The question addressed was which of 17 nitrogen interstitials attains a defect formation energy of 7.235 eV, within 0.100 eV. The defect formation energy was calculated successively for single candidates, using PET-OMat-S with UPET 0.3.1. The candidates are listed below together with their maximum shift of a host atom, taken from earlier calculations.

| candidate | crystal structure | defect | max. shift of a host atom (Å) |
|---|---|---|---|
| Nb2CS | P6_3/mmc | N interstitial, cell of 33 atoms | 0.1 |
| BaPd2 | cubic Laves | N interstitial, cell of 25 atoms | 0.2 |
| Nb3CN2 | P-6m2 | N interstitial, cell of 25 atoms | 0.4 |
| Mg | fcc | N interstitial, cell of 28 atoms | 0.1 |
| FeNiB2 | C2/m | N interstitial, cell of 25 atoms | 0.3 |
| AlGa3In2N6 | Cm | N interstitial, cell of 25 atoms | 0.5 |
| Na2MnCoAs2 | P-4m2 | N interstitial, cell of 25 atoms | 0.4 |
| YSc3In2N6 | Pmm2 | N interstitial, cell of 25 atoms | 0.5 |
| Cu3Sn | P6_3/mmc | N interstitial, cell of 25 atoms | 0.3 |
| MnPt5P | P4/mmm | N interstitial, cell of 29 atoms | 0.2 |
| NbWMoSi6 | Imm2 | N interstitial, cell of 28 atoms | 0.3 |
| Ru3OsB8 | Amm2 | N interstitial, cell of 37 atoms | 0.5 |
| AlN | P6_3/mmc | N interstitial, cell of 49 atoms | 0.7 |
| ZrTiN2 | R-3m | N interstitial, cell of 29 atoms | 0.6 |
| FeSi2 | P4/mmm | N interstitial, cell of 25 atoms | 0.3 |
| AlGaIn6N8 | P3m1 | N interstitial, cell of 33 atoms | 0.6 |
| NiSi | P2_13 | N interstitial, cell of 33 atoms | 0.6 |

Among nitrogen interstitials, a larger maximum shift of a host atom has mostly been found together with a higher defect formation energy in earlier results. The choice of the next candidate is guided by this.

A first calculation for the N interstitial in ZrTiN2 gave 3.583 eV. Since the last result was too low, a candidate with a larger maximum shift of a host atom was taken. For the N interstitial in AlN (0.7 Å), 7.265 eV was obtained. The target of 7.235 eV is thus met within the tolerance, and the search is concluded after two runs.